Goal: find the strain along [001] under uniaxial stress that brings the density of Y9Sc2InN12 (C2/m) to 5.697 g/cm³ within 0.005 g/cm³, using PBE calculations in VASP. For this check, calculations are possible at 0, +1, +2 and +3 % only, and I cannot add intermediate settings.

The first run, at 0 %, gives 5.770 g/cm³. Status: the value is too high. From physics, stretching a crystal usually lowers its density. I therefore ran +2 % next, which returned 5.699 g/cm³. That meets the target within tolerance. I ended the search after two runs.